For Ta3VO10 (Pm), the strain along [100] under uniaxial stress required to bring the transverse strain to −0.300 %, within 0.040 %, was established by a series of PET-OMat-S calculations with UPET. Only the settings -2, -1, +1 and +2 % could be sampled in the calculations.

The first calculation, performed at +2 %, yielded −0.379 %. The value obtained so far was too low. Since a crystal that is stretched in one direction usually shrinks across it, the search moved to +1 %, which gave −0.196 %. The target of −0.300 % falls between the results obtained with +1 % and +2 %, which are neighbouring settings, yet neither result lies within the tolerance. The nearer value, −0.379 %, corresponds to +2 %. An estimate of approximately +1.6 % is obtained by linear interpolation.